**Finding a crystal with a wanted formation energy among crystals that contain nitrogen**

I searched 8 crystals that contain nitrogen for a formation energy of 0.5538 eV/atom, allowing 0.0600 eV/atom. The calculations were made with rVV10 in Quantum ESPRESSO, one candidate after another. The following table gives the volume per atom of the candidates, taken from earlier calculations.

```
candidate	structure	volume per atom (Å³)
B2SbN	P-3m1	13.3
B2PN	P-6m2	12.8
BN	R3m	9.1
Ta2WN3	P-6	11.6
AlN	P-6m2	12.9
VWN2	P-6m2	9.8
B2AsN	P-3m1	12.0
ScAlN2	R-3m	10.2
```

Earlier results for crystals that contain nitrogen show that those with a larger volume per atom mostly have a higher formation energy. I used this to guide the choice of candidates.

1. For AlN, the first candidate, the result was -1.1180 eV/atom.
2. That is too low, so I took a crystal with a larger volume per atom next: B2SbN, with a volume per atom of 13.3 Å³. It gave 0.5416 eV/atom.

This is the crystal I was looking for, so the search ends here.